Using PBE in Quantum ESPRESSO, I search for the biaxial strain in the (11-20) plane at which the density of ZrCo2Si6 (P-3m1) equals 4.763 g/cm³, within 0.010 g/cm³. I can only run the calculation at the following settings: -2, -1, 0, +1 and +2 %.

My first run is at 0 %. The result is 4.733 g/cm³. My result is too low at this point. Since stretching a crystal usually lowers its density, the next setting should be -1 %. It gives 4.785 g/cm³. Between the neighbouring settings -1 % and 0 % the result passes 4.763 g/cm³, but neither of them comes within the tolerance. Of the two, -1 % is closer, giving 4.785 g/cm³. If I draw a straight line between them, it meets the target at roughly -0.6 %.